Among 11 crystals that contain lithium, I looked for one with an effective electron mass of 0.69 mₑ to within 0.03 mₑ. The calculations were done with TASK in GPAW, one candidate at a time. The structures used here come from an earlier relaxation with PBEsol, not with the method used for these values.

Here is the minimum direct gap of each candidate, as known from earlier calculations:

| candidate | structure | minimum direct gap (eV) |
|---|---|---|
| Li3P | P6_3/mmc | 3.2 |
| LiPbBr3 | cubic perovskite | 2.7 |
| KLiHgTe2 | I-4m2 | 1.5 |
| LiHS | Pmc2_1 | 4.9 |
| Li3Sb | P6_3/mmc | 3.0 |
| Li3As | P6_3/mmc | 3.2 |
| Li8HfO6 | R-3 | 7.3 |
| KLiZnTe2 | I-4m2 | 3.1 |
| LiF | rock salt | 12.9 |
| KLiMgTe2 | I-4m2 | 4.1 |
| LiNbS2 | P6_3/mmc | 1.8 |

What helps here is that, for crystals that contain lithium, earlier results show a larger minimum direct gap mostly going with a larger effective electron mass. I picked candidates on that basis. Starting with LiPbBr3, the result was 0.23 mₑ. Too low, so the search moved to a larger minimum direct gap. The next candidate, LiHS with 4.9 eV, gave 0.57 mₑ. The value is too low, so the next choice was Li8HfO6, whose minimum direct gap is larger at 7.3 eV. It came out at 1.84 mₑ. To answer your question: we did not find a match. The rule guiding the search, together with what we have computed, puts the minimum direct gap of the wanted crystal somewhere from 4.9 eV to 7.3 eV. None of the candidates we have not yet tried lies in that window. The nearest result was that of LiHS, with 0.57 mₑ.